At which biaxial strain in the (10-10) plane does the density of ScAl2InN4 (P3m1) reach 4.60 g/cm³, within 0.01 g/cm³? Calculations with PBEsol in the unnamed code answer this. The choice is limited to -3, -2, -1 and 0 %, since these are the only settings at which runs can be made.

A first run is made at 0 %. It gives 4.45 g/cm³. It is known that stretching a crystal usually lowers its density. As the value obtained so far is too low, the search moves to -1 %, and the result there is 4.50 g/cm³. Following a straight line through the last two runs, the target lies near -3.0 %. The next run uses -3 %, the nearest setting, and gives 4.60 g/cm³. This meets the target of 4.60 g/cm³ within the tolerance, and no further runs are needed.